Screening crystals of space group C2/m by mean nearest-neighbour distance

Among 13 crystals of space group C2/m, we look for one whose mean nearest-neighbour distance is 2.7506 Å, to within 0.0300 Å. Each candidate is calculated in turn with PBEsol, using SIESTA 5.4.2. The following table lists the known mean atomic mass of every candidate.

| candidate | mean atomic mass (u) |
|---|---|
| Ba2PbBiS6 | 88 |
| Ge3SnS4 | 58 |
| Sc2AlGa2N5 | 33 |
| YSc4InN6 | 39 |
| Ge3SnSe4 | 82 |
| Ba2PbBiO6 | 79 |
| Li4GaIn2As | 50 |
| YIn2Cu3O6 | 50 |
| Li2CoNiO4 | 24 |
| TiMo2SnSe8 | 83 |
| Al2Ga2SiO8 | 27 |
| Mg3Te2Se | 68 |
| Cu2P2S7 | 38 |

In earlier results for crystals of space group C2/m, the crystals whose mean atomic mass is higher mostly have a mean nearest-neighbour distance that is larger. This trend guides the choice. The first candidate is TiMo2SnSe8, whose mean nearest-neighbour distance comes out as 2.5593 Å. The value falls short, so we pick Ba2PbBiS6, whose mean atomic mass is higher at 88 u. It yields 2.7656 Å. This crystal satisfies the search, which ends here after two runs.